**Looking through crystals that contain oxygen for a set value of density**

The question: which of 13 crystals that contain oxygen has a density of 3.5 g/cm³, within 0.2 g/cm³? We calculate the density with PBE in CP2K 2026.2, one candidate at a time. For each candidate we already know the mean atomic mass, shown in the table below.

```
candidate	mean atomic mass (u)
Ba2ZrTiO6 (Amm2)	51.0
LaTaPb2O6 (Pmm2)	83.0
TaNbW2S5O3 (Cm)	70.8
GaIn2Cu3O6 (C2/m)	48.8
WSi3O8 (C2)	33.0
ZrTi3O8 (C2/m)	30.2
LiOsO3 (R3c)	49.0
KLiTa2O6 (Cmmm)	50.4
MgO2 (Pa-3)	18.8
ZrHfO4 (P2_1)	55.6
Na2AlGaSi4O12 (C2)	22.4
SiGeS2O2 (C2)	32.8
Mg2WMoO8 (C2)	38.0
```

Earlier results for crystals that contain oxygen show that those with a higher mean atomic mass mostly have a higher density. We use this to guide the choice.

We begin with ZrHfO4, which gives 7.9 g/cm³. The value is too high. Going to a lower mean atomic mass, the next candidate is MgO2 at 18.8 u, giving 3.1 g/cm³. A straight line through the last two results puts the target at a mean atomic mass of about 21.9 u. Of those left, Na2AlGaSi4O12 comes nearest (22.4 u), and it gives 3.5 g/cm³. This is the crystal we were looking for, found after three runs.